# Memo: biaxial strain in the (001) plane needed to reach a target density for HfNiSi (half-Heusler)

This memo reports a search for the biaxial strain in the (001) plane at which HfNiSi (half-Heusler) has a density of 9.783 g/cm³, to within 0.040 g/cm³. All runs use PBEsol in VASP. Only the following settings can be checked: -3, -1.5, 0, +1.5 and +3 %.

First, at 0 %: 9.413 g/cm³. At this stage the value is too low. Given that stretching a crystal usually lowers its density, -3 % is the setting to try. It returns 9.776 g/cm³. This lies within tolerance of the target of 9.783 g/cm³, and the search ends after two runs.